Adjusting biaxial strain in the (001) plane to reach a chosen density in MgO2 (Pa-3)

Calculations with PBEsol in VASP were used to find the biaxial strain in the (001) plane that brought the density of MgO2 (Pa-3) to 3.443 g/cm³, within 0.010 g/cm³. The runs were limited to -4.5, -3, -1.5 and 0 %. No other settings were possible.

The series began at 0 %, with a result of 3.306 g/cm³. The value so far was too low. Since stretching a crystal usually lowers its density, the next run used -1.5 %, on the side this pointed to, and gave 3.376 g/cm³. A straight line through the last two runs reached the target at about -2.9 %. The nearest available setting was -3 %, which gave 3.446 g/cm³. That met the target within the tolerance. The search was closed after three runs.